**Searching films that contain germanium for a chosen ionisation energy**

This page tracks a search among 11 films that contain germanium. The goal is an ionisation energy of 5.097 eV, give or take 0.080 eV. Candidates are calculated one by one with PW91 in VASP. All calculations start from structures relaxed with PBEsol. The table below shows the band gap for each candidate. These values come from earlier calculations.

| candidate | crystal structure | film | band gap (eV) |
|---|---|---|---|
| Sc2GeTe2Se2(010) | Imm2 | 8.5 Å | 0.560 |
| TaGe2Sb(11-20) | R3m | 3.7 Å | 0.509 |
| GeSnO4(010) | P2_1/c | 7.0 Å | 1.867 |
| Ge2SnTe2Se(010) | Cm | 6.3 Å | 0.423 |
| Cs2GeCl6(111) | Fm-3m | 5.9 Å | 2.518 |
| SiGeN2O(001) | P2_1 | 9.6 Å | 2.672 |
| Ge2SiN4(010) | P2_1/m | 7.6 Å | 0.970 |
| Si3Ge(11-20) | R3m | 7.8 Å, H-capped | 1.204 |
| SiGeSn2(11-20) | R3m | 8.5 Å, H-capped | 0.742 |
| Cu2GeS3(010) | Cc | 16.7 Å | 0.447 |
| SiGe3(11-20) | P3m1 | 5.9 Å, H-capped | 1.986 |

The choice is guided by earlier results for films that contain germanium. They show that a larger band gap mostly comes with a higher ionisation energy.

Candidate 1 is Sc2GeTe2Se2(010). It gives 4.756 eV.

Since the value is too low, we look for a larger band gap. SiGeSn2(11-20) has 0.742 eV. It gives 4.571 eV.

The result for SiGeSn2(11-20) moved away from the target, against the rule of thumb. So the band gap is not all that matters. Since the value is too low, we look for a larger band gap. Si3Ge(11-20) has 1.204 eV. It gives 4.738 eV.

A linear estimate from the last two points suggests a band gap near 2.197 eV. The closest remaining crystal is SiGe3(11-20), at 1.986 eV. The result is 5.074 eV.

This is the crystal the search was after. It took four runs to find it.